## Finding the biaxial strain in the (0001) plane that gives Mg2SiGeO6 (R3) a set minimum direct gap

Quantum ESPRESSO calculations with PBE guide the search. The target is a minimum direct gap of 4.510 eV for Mg2SiGeO6 (R3), within 0.020 eV. We vary the biaxial strain in the (0001) plane. The crystal structures come from an earlier relaxation with PBEsol. Only a fixed set of settings is available: -0.5, 0, +0.5 and +1 %.

We begin with 0 %. This gives 4.813 eV. This is above the target. We do not yet know the direction, so a second run at +1 % follows. It yields 4.523 eV. This meets the target of 4.510 eV. The search ends.